Finding the pressure that gives SiO2 (P3_221) a wanted lattice parameter a

Question: what pressure gives SiO2 (P3_221) a lattice parameter a of 4.71 Å, within 0.01 Å? Runs at several settings with PBEsol in VASP 6.6.1 answer it. Possible runs are restricted to the settings 0, 1.5, 3 and 6 GPa.

Run 1 is at 3 GPa. It gives 4.82 Å.

So far the result is too high. From physics we know that pressure usually shortens the lattice parameters. Following that, the next run is at 6 GPa, which gives 4.71 Å. With this, the target 4.71 Å is met within the tolerance. The search is complete.